To find a crystal among 13 crystals of space group Pm with a shear modulus of 75.38 GPa (within 2.00 GPa), candidates were calculated one after another at the MACE-MPA-0+D3(BJ) level using MACE. For each candidate, the table below gives the volume per atom obtained in earlier calculations.

| candidate | volume per atom (Å³) |
|---|---|
| Y2AlGaIn2N6 | 11.940 |
| LiScNbAlO6 | 12.345 |
| HfPtSe3S | 21.702 |
| ZnCdBi4O12 | 14.127 |
| Ga4Sb2AsP | 24.918 |
| Sc3SbTe4Se2 | 27.354 |
| Ta3SbO10 | 14.075 |
| GaIn3AsP3 | 25.142 |
| HfSnSe2S2 | 23.840 |
| HfTiAs2Br2 | 24.685 |
| Bi2Sb6Te6SeS5 | 28.307 |
| Al3Ga5In2N10 | 9.734 |
| Zn4Te3Se | 27.053 |

For crystals of space group Pm, earlier results indicate that the shear modulus is mostly lower where the volume per atom is larger. We use this to guide the choice.

1. A first calculation for Bi2Sb6Te6SeS5 gives 16.93 GPa.
2. Since the result falls short of the target, we moved to a smaller volume per atom and calculated ZnCdBi4O12 (14.127 Å³), obtaining 39.03 GPa.
3. Being too low, this led us to a candidate with a smaller volume per atom, namely Al3Ga5In2N10 (9.734 Å³), for which the calculation gives 122.97 GPa.
4. On a linear estimate, the target should be met at a volume per atom near 12.225 Å³. LiScNbAlO6, with a volume per atom of 12.345 Å³, is the nearest of the remaining crystals and gives 49.48 GPa.
5. On a linear estimate from the two most recent results, the target corresponds to a volume per atom near 11.425 Å³. The closest remaining candidate is Y2AlGaIn2N6, at 11.940 Å³. Its result is 74.13 GPa.

This matches the target of 75.38 GPa within the tolerance, so this crystal is the one in question.